**Search over pressure for a target lattice parameter b of AlGa3O6 (Cm)**

This section determines the pressure for which AlGa3O6 (Cm) has a lattice parameter b of 3.0246 Å, with a tolerance of 0.0030 Å. The calculations were done with Quantum ESPRESSO 7.5 at the PBE level. Only the settings 0, 2.5, 5, 7.5 and 10 GPa can be run.

A first calculation at 0 GPa yields 3.0395 Å. Pressure usually shortens the lattice parameters, and the value so far is too high. The next run accordingly uses 5 GPa and yields 3.0127 Å. The linear estimate is 2.8 GPa. The next run is therefore at 2.5 GPa, and it gives 3.0257 Å. This is within the tolerance, and the search ends.